**Looking through crystals that contain tin for a given transverse speed of sound**

The goal is a transverse speed of sound of 4.7 km/s, within 0.1 km/s, found among 13 crystals that contain tin. The transverse speed of sound of each candidate is calculated in turn with MACE-MPA-0+D3(BJ) in MACE.

For reference, the table below gives the volume per atom of the candidates, taken from earlier calculations.

| candidate | volume per atom (Å³) |
|---|---|
| BaTi2SnO6 (P4/mmm) | 12.50 |
| ZnSnO3 (P2/c) | 11.37 |
| SnSiO4 (C222_1) | 15.96 |
| Ba4Hf2TiSnO12 (I4/mmm) | 14.10 |
| Ce2SnO6 (P-3m1) | 12.64 |
| SiGe2SnO8 (Cmmm) | 9.78 |
| SiGeSn2O8 (C2) | 16.18 |
| Mg4GeSnO8 (P2/m) | 10.58 |
| Hf2SiSnO8 (I-4m2) | 12.11 |
| SiGe2SnO8 (Imm2) | 9.82 |
| ZnSnAsP (Cc) | 23.85 |
| KLaSn2O6 (P4/mmm) | 13.57 |
| Sc2SiSnO7 (Cm) | 13.00 |

For crystals that contain tin, the volume per atom and the transverse speed of sound have mostly moved in opposite directions in earlier results. So we pick candidates with that in mind.

The search opens with Ba4Hf2TiSnO12, whose transverse speed of sound is 3.6 km/s. That is below the target. A crystal with a smaller volume per atom should help, so SiGe2SnO8 (Imm2) (9.82 Å³) is next, giving 4.6 km/s. Found it after two runs. The search ends.